# Setting the density of NiPt3Si4 (Cmc2_1) by adjusting the biaxial strain in the (001) plane

This page records a search for the biaxial strain in the (001) plane at which the density of NiPt3Si4 (Cmc2_1) comes to 11.41 g/cm³, with a tolerance of 0.02 g/cm³. All runs use PBEsol in VASP. Only the settings -3, -2, -1 and 0 % are available for runs.

A first calculation at 0 % yields 11.07 g/cm³. As stretching a crystal usually lowers its density, and the result so far is too low, -2 % is tried next. It yields 11.31 g/cm³. Drawing a straight line through the last two results puts the target at roughly -2.8 %. We therefore run at -3 %, the closest setting available, and get 11.42 g/cm³. The result lies within the tolerance, which ends the search after three runs.